Using PBEsol in VASP, the biaxial strain in the (010) plane is varied until the mean nearest-neighbour distance of CoNi2Cu (P2/m) lies within 0.004 Å of 2.396 Å. Only the settings -3.6, -2.4, -1.2 and 0 % were available for the runs.

At 0 %, the first run yields 2.442 Å.

With the value too high, the choice of the next setting follows from the fact that stretching a crystal usually moves its atoms apart. It is -2.4 %, with a result of 2.394 Å.

Here the target of 2.396 Å is met within the tolerance, after two runs in total.

For exactly 2.396 Å, interpolation between the runs gives about -2.30 %.